## Screening crystals that contain lead for a specified band gap

One candidate at a time, the band gap of 12 crystals that contain lead is calculated with PBE in Quantum ESPRESSO 7.5 until one comes to 1.19 eV, within 0.10 eV. From earlier calculations, the formation energy values are as follows.

```
candidate      structure  formation energy (eV/atom)
Cd3PbS4              R3m                     -0.5592
CsPbBr3             Pnma                     -1.4205
HgPbBiAs             R3m                      0.1840
SrPbS2O6              Pm                     -1.7078
BaSn2PbO6           Pmm2                     -1.7067
BaSr3Pb4              Cm                     -0.5618
Si3Pb3N8              Pm                      0.1863
BaSrSnPbO6          P3m1                     -1.7517
BaHgPbSe3            P-6                     -0.5653
BaPbP              P-6m2                     -0.5425
ZrHfTi2Pb4O12       Imm2                     -2.4070
Cs4Sn3PbI12         I4/m                     -1.0936
```

For crystals that contain lead, previous results link a higher formation energy to a smaller band gap in most cases, which informs the next choice.

The first candidate is BaSr3Pb4, with a calculated band gap of 0.00 eV. To bring the value up, CsPbBr3 is taken next, with a lower formation energy of -1.4205 eV/atom. It gives 2.90 eV. Linear estimate: formation energy about -0.9142 eV/atom. Nearest remaining candidate: Cs4Sn3PbI12, at -1.0936 eV/atom. Result: 0.86 eV. The search stops here with no match. For the formation energy, the results so far and the search rule give a range of -1.4205 eV/atom to -1.0936 eV/atom, which contains no untried candidate. In total, three runs were made, and the closest was Cs4Sn3PbI12 with 0.86 eV.